## Screening crystals of space group I4mm for a chosen volume per atom

Which of 14 crystals of space group I4mm has a volume per atom of 10.35 Å³, within 0.50 Å³? To answer this, we calculate the volume per atom of one candidate after another with MACE-MPA-0 in MACE. We have at our disposal the mean atomic mass of each candidate, listed in the table below.

```
candidate	mean atomic mass (u)
YSc3Ga3N7	37.93
GdIrSi3	86.75
ZrTi3NbN5	39.78
YSc3In3N7	47.59
ZrTiCu	67.55
MoSiGe	65.55
SrPd2SbAs	99.43
TiTa3VC5	70.17
Mn2CoNi2	57.24
LaNiPtSi2	89.77
Ca4SnAs	58.99
BaZrCuO4	50.87
YSc3Al3N7	28.77
Ba3VRhO7	56.49
```

The choice is guided by a tendency seen in earlier results for crystals of space group I4mm: a higher mean atomic mass mostly goes with a larger volume per atom.

We begin with Ba3VRhO7, for which the calculation gives 14.77 Å³. Too high a value calls for a lower mean atomic mass. The next candidate is ZrTi3NbN5, at 39.78 u, and it yields 10.51 Å³. This crystal is therefore the one sought, and the search ends here.